Among 8 crystals of space group P3m1 that contain palladium, one is sought whose elastic constant C33 equals 458.32 GPa within 9.00 GPa. The candidates are calculated one after the other with SevenNet-l3i5 in SevenNet. The formation energy of each candidate is known from earlier calculations and is listed below.

```
candidate	formation energy (eV/atom)
GaAuPdSn	-0.35
Fe3Co10Pd	0.08
In3Ni2Cu3Pd4	-0.21
InAu2Pd	-0.12
InAuPdSn	-0.37
AuPdSnSb	-0.31
Al3Ni2Cu3Pd4	-0.43
Co3Ni2Pd5	0.07
```

Among crystals of space group P3m1 that contain palladium, a higher formation energy has in earlier results mostly gone with a higher elastic constant C33, and the search is guided accordingly.

The first candidate is AuPdSnSb, whose elastic constant C33 comes out as 126.25 GPa. To raise the result, the search moves to a higher formation energy: Fe3Co10Pd, with 0.08 eV/atom, gives 460.09 GPa. With 460.09 GPa, Fe3Co10Pd meets the target of 458.32 GPa. In total, two runs were needed.